At which biaxial strain in the (100) plane does the strain normal to the plane of TiNbSi2Ge2 (C2) reach -0.3 %, within 0.1 %? Calculations with PBE in CP2K are used to answer this question. Within this study, a crystal can be computed at -1.6, -0.8, +0.8 and +1.6 % only.

An initial run is made at -0.8 %, and it gives 0.4 %.

It is well established that a crystal that is stretched in a plane usually gets thinner across it. As the current result was too high, the setting +0.8 % was the sensible next choice, and it returned -0.3 %. With this result inside the tolerance, the search is complete after two runs.